Finding the biaxial strain in the (111) plane that gives Nb3Pt (Pm-3n) a set mean nearest-neighbour distance

The biaxial strain in the (111) plane is sought at which the mean nearest-neighbour distance of Nb3Pt (Pm-3n) comes to 2.6263 Å (tolerance 0.0020 Å). Method: PET-OMAD-S in UPET. The available settings are -3, -1.5, 0, +1.5 and +3 %, and no others.

The first run, at 0 %, gives 2.6418 Å. Because stretching a crystal usually moves its atoms apart, a value that is too high calls for −3 %. Result: 2.6115 Å. The last two runs, joined by a straight line, point to about −1.5 %. At −1.5 %, the closest available, the result is 2.6259 Å. The result is close enough to 2.6263 Å, so the search is complete after three runs.

Each run described so far appears below, first to last.

```
strain (%),mean nearest-neighbour distance (Å)
0,2.6418
-3,2.6115
-1.5,2.6259
```